**Tuning the band gap of Al2O3 (R-3c) by biaxial strain in the (0001) plane**

Find the biaxial strain in the (0001) plane at which Al2O3 (R-3c) has a band gap of 5.96 eV, within 0.03 eV. The runs use PBEsol in VASP. A separate method, PBE, was used to relax the structures first. We may compute the crystal at -1.5, -0.75, 0, +0.75 and +1.5 % and at no other setting.

At 0 %, the first run gives 5.76 eV. Too low. A single run does not tell the direction, so we try +0.75 % as well and get 5.54 eV. A linear estimate gives about -0.68 %. The nearest setting that can be run is -0.75 %. It gives 5.91 eV. Right direction, but not far enough. Going on to -1.5 % gives 6.04 eV. The target 5.96 eV falls between the results for the adjacent settings -1.5 % and -0.75 %, and neither lies within the tolerance. The closest result is 5.91 eV, for -0.75 %. A linear estimate gives about -1.04 %.

The complete sequence of runs is given in the table that follows.

| strain (%) | band gap (eV) |
|---|---|
| 0 | 5.76 |
| 0.75 | 5.54 |
| -0.75 | 5.91 |
| -1.5 | 6.04 |